At which strain along [11-20] under uniaxial stress does the transverse strain of ScGaN2 (R-3m) reach 1.082 %, within 0.100 %? We answer this with SevenNet-l3i5 calculations in SevenNet 0.13.0. Runs are only possible at the settings -3, -1.5, +1.5 and +3 %.

Starting at +3 %, the result is -0.867 %. A crystal that is stretched in one direction usually shrinks across it. With the value so far too low, the search continues at +1.5 %, which yields -0.485 %. From a linear estimate the target lies at about -4.7 %. Running at the nearest setting, -3 %, yields 1.095 %. This is within the tolerance, so the search ends.